## The density of V2Zn2O7 (C2/m) as a function of biaxial strain in the (001) plane: work so far

We want to find the biaxial strain in the (001) plane at which the density of V2Zn2O7 (C2/m) comes to 4.206 g/cm³, to within 0.010 g/cm³, using PET-OMat-S calculations in UPET. The calculations can be done at -4.5, -3, -1.5 and 0 % and at no other settings.

A first run at 0 % yields 3.978 g/cm³. Our current value was too low. Physics helps here: stretching a crystal usually lowers its density. That fixes the side of the next setting, −1.5 %, and the run there gave 4.059 g/cm³.

Drawing a straight line through the last two results puts the target at roughly −4.2 %. The next run was therefore at −4.5 %, the nearest available setting, and gives 4.205 g/cm³. That result falls inside the tolerance, and the search ends after three runs.